The aim here is to find the thickness of a film with (110) faces for which BeTe (zinc blende) has an ionisation energy of 5.52 eV, within 0.01 eV, using r2SCAN+D4 calculations in the unnamed plane-wave code. Runs are limited to 5.9, 9.9, 13.9 and 17.8 Å, and no intermediate settings are available.

Starting at 5.9 Å, we obtain 5.68 eV.

A value that is too high at the outermost setting leaves only one direction for the search. The next run therefore used 9.9 Å, and the value obtained was 5.52 eV. The result is within the tolerance of the target value, so no further runs are needed.